### Target density of Sc3In2N5 (I4/mmm) by varying the biaxial strain in the (001) plane

At which biaxial strain in the (001) plane does the density of Sc3In2N5 (I4/mmm) reach 5.90 g/cm³, within 0.01 g/cm³? Calculations with PBEsol in VASP 6.6.1 answer this. The calculations are limited to 0, +1, +2 and +3 %.

At 0 %, the starting value is 6.12 g/cm³. With the value too high and given that stretching a crystal usually lowers its density, the search continues at +1 %: 6.05 g/cm³.

A linear estimate from the last two runs puts the target at about +3.1 %, so we run the closest setting, +3 %, and get 5.90 g/cm³. The result is within tolerance, which ends the search after three runs.